Our target is a Fermi velocity of 1.028 ×10⁵ m/s, within 0.090 ×10⁵ m/s, among 9 crystals of three elements. Candidates are calculated one at a time with vdW-DF-C09 in SIESTA. The crystal structures had been relaxed with PBE+D3(BJ) before these calculations. The table below gives the mean atomic mass of each candidate, which is known beforehand.

```
candidate,structure,mean atomic mass (u)
ZrTeSe,P3m1,99.27
PtSeS,P3m1,102.04
NbTeS,R3m,84.19
HfTeSe,P3m1,128.35
PtTeSe,P3m1,133.88
PdTeSe,P3m1,104.33
AuBiSe2,P3m1,140.97
LaZrBr2,R3m,97.49
CuBiSe2,P3m1,107.62
```

Among crystals of three elements, a higher mean atomic mass has mostly gone together with a higher Fermi velocity in earlier results. This trend guides which candidate we try next.

1. First in line is PdTeSe. Its Fermi velocity is 6.356 ×10⁵ m/s.
2. The value lies above the target, so we move to LaZrBr2, whose lower mean atomic mass of 97.49 u should help. It gives 1.024 ×10⁵ m/s.

This is close enough to 1.028 ×10⁵ m/s to satisfy the tolerance, and we take this crystal as the result.